Here's the question. At what pressure does the longitudinal speed of sound of BaO (rock salt) reach 4.670 km/s, within 0.020 km/s? We answer it with PBEsol calculations in VASP 6.6.1. We can't pick any setting we like. We can run at 0, 1.5, 3 and 6 GPa, and only there.

The first run is at 6 GPa, and it gives 4.929 km/s. Too high at the extreme setting. So we can drop that end and look only the other way. 3 GPa is next. The result is 4.767 km/s. A linear estimate from the last two runs says about 1.2 GPa. Closest available is 1.5 GPa. It gives 4.670 km/s. That is within the tolerance. We stop here.